A survey of crystals of space group I-4m2 that contain carbon in search of a wanted maximum zone-centre phonon frequency without LO shift

The task is to pick, from 14 crystals of space group I-4m2 that contain carbon, a crystal with a maximum zone-centre phonon frequency without LO shift of 406.4 cm⁻¹ within 20.0 cm⁻¹. We calculate the maximum zone-centre phonon frequency without LO shift with PET-OMat-S in UPET 0.3.1, one candidate at a time. We already know the mean atomic mass of every candidate, as the table below shows.

```
candidate  mean atomic mass (u)
Si6SnC7                   26.52
ZrMnC                     52.72
Si2SnC3                   35.15
Si6PbC7                   32.84
ZrSi2C3                   30.57
Si6GeC7                   23.23
Si2PbC3                   49.90
Ge2Sn3C                   85.57
Ge2SnPb2C                115.06
Er2H2C                    69.71
TiSi2C3                   23.34
NbSi2C3                   30.85
CrMoC                     53.32
Ti2Ru2CN                  53.98
```

Earlier results for crystals of space group I-4m2 that contain carbon show that those with a higher mean atomic mass mostly have a lower maximum zone-centre phonon frequency without LO shift. This guides the choice of the next candidate.

1. Starting with Si2SnC3, we obtain 763.6 cm⁻¹.
2. This is too high, so we turn to a crystal with a higher mean atomic mass: Ge2Sn3C, with 85.57 u. It gives 419.7 cm⁻¹.

That settles the search: this crystal is the one that was looked for.